## The mean nearest-neighbour distance of BaCaSi4 (C222_1) as a function of biaxial strain in the (010) plane: work so far

Using PBEsol in GPAW, we search for the biaxial strain in the (010) plane that brings the mean nearest-neighbour distance of BaCaSi4 (C222_1) to 2.6610 Å, accepting any result within 0.0020 Å. The calculations can be done at 0, +0.75, +1.5 and +2.25 % and at no other settings.

Our first calculation was done at 0 %. It gives 2.6410 Å. Our current value was too low. Physics helps here: stretching a crystal usually moves its atoms apart. That fixes the side of the next setting, +1.5 %, and the run there gave 2.6566 Å. A linear estimate from the two most recent runs gives about +1.92 %. The nearest available setting is +2.25 %, which yields 2.6646 Å. The search ends without a match. The target, 2.6610 Å, falls between the results for the neighbouring settings +1.5 % and +2.25 %, and both lie outside the tolerance. We report +2.25 %, with 2.6646 Å, as the closest. A linear interpolation suggests the target would be reached at about +1.91 %.